# Finding the biaxial strain in the (001) plane that gives ZrCu (Cm) the wanted density

At which biaxial strain in the (001) plane does the density of ZrCu (Cm) reach 7.381 g/cm³, within 0.007 g/cm³? To answer this, we ran r2SCAN calculations in VASP. Keep in mind that results exist only at -1, -0.5, 0, +0.5 and +1 %.

Starting at 0 %, we get 7.400 g/cm³. So far the result is too high. We know that stretching a crystal usually lowers its density, so the search moves to +1 %. That run gives 7.336 g/cm³. Going by a straight line through the last two runs, the target should be at about +0.30 %. Running at the nearest setting, +0.5 %, gives 7.367 g/cm³. Between the neighbouring settings 0 % and +0.5 % the result passes the target of 7.381 g/cm³, but both miss it by more than the tolerance. So no setting fits. The closest one is +0.5 %, with 7.367 g/cm³, and a straight line between the two results crosses the target at about +0.29 %.